**Screening crystals that contain tin for a target density**

Calculations with PBE in GPAW are used to identify which of 8 crystals that contain tin has a density of 6.18 g/cm³, within 0.10 g/cm³. The candidates are treated one at a time.

Prior to the search, the mean atomic mass of each candidate is known. These values are given below.

```json
[
  {"candidate": "Mg3Sn (Cu3Au type)", "mean atomic mass (u)": 48},
  {"candidate": "Ge2Sn (I-4m2)", "mean atomic mass (u)": 88},
  {"candidate": "Ga3Sn (Cm)", "mean atomic mass (u)": 82},
  {"candidate": "PtSn2 (P31m)", "mean atomic mass (u)": 144},
  {"candidate": "In2NiPdSn4 (P-3m1)", "mean atomic mass (u)": 109},
  {"candidate": "RbLaSn2O6 (P4/mmm)", "mean atomic mass (u)": 56},
  {"candidate": "Ge3SnS4 (Cmmm)", "mean atomic mass (u)": 58},
  {"candidate": "ZnSnO2 (Pm)", "mean atomic mass (u)": 54}
]
```

Among crystals that contain tin, a higher mean atomic mass has mostly gone with a higher density in earlier results, and the search makes use of this.

The search begins with Ge3SnS4, which gives 4.56 g/cm³. This is too low, so a crystal with a higher mean atomic mass is taken next: Ge2Sn, whose mean atomic mass is 88 u. It gives 5.24 g/cm³. As the value falls short of the target, the next candidate is chosen with a higher mean atomic mass. This is In2NiPdSn4 (109 u), which yields 7.57 g/cm³. After three runs, no crystal satisfying the criterion has been found. The results obtained and the rule that directed the search indicate a mean atomic mass in the range from 88 u to 109 u for the wanted crystal. No candidate that has not yet been tried lies in this range. The nearest value recorded is 5.24 g/cm³, for Ge2Sn.